The question here is which of 13 films with (010) faces has an electron affinity of 1.54 eV, within 0.10 eV. The electron affinity is calculated for one candidate at a time with HSE06@PBE in GPAW 26.7.0. Structural relaxation was carried out earlier with r2SCAN, and the relaxed structures served as input for these calculations. Each candidate's band gap has been calculated before, and the table below summarizes these results.

\begin{tabular}{lrrr}
\hline
candidate & crystal structure & film & band gap (eV) \\
\hline
TaTlS3(010) & Pnma & 3.5 Å & 2.4 \\
PbCl2(010) & Pnma & 9.0 Å & 4.5 \\
BiSI(010) & Pnma & 4.2 Å & 3.0 \\
Ta2O5(010) & Pmmn & 13.0 Å & 2.9 \\
Zn3SeS2(010) & Imm2 & 11.6 Å & 3.0 \\
Cd3SeS2(010) & Imm2 & 6.3 Å & 2.3 \\
Ge2TeSe(010) & Cm & 12.1 Å & 1.1 \\
GeSnN2(010) & Ima2 & 3.8 Å & 1.8 \\
Ga3As2P(010) & Imm2 & 17.8 Å & 1.5 \\
GaIn2P3(010) & Imm2 & 6.1 Å & 1.3 \\
NaHO(010) & P2\_1/m & 10.1 Å & 4.3 \\
AlGa3As2P2(010) & Cm & 5.9 Å & 1.0 \\
LaTaO4(010) & P2/c & 5.7 Å & 6.4 \\
\hline
\end{tabular}

For films with (010) faces, a larger band gap has mostly been found together with a smaller electron affinity in earlier results. The search uses this to decide which candidate to calculate next.

The search starts with BiSI(010), and the calculation gives 3.85 eV.

With the last result too high, LaTaO4(010) is chosen next for its larger band gap of 6.4 eV. Its calculation gives 1.56 eV.

This crystal satisfies the target within the tolerance, which ends the search after two runs.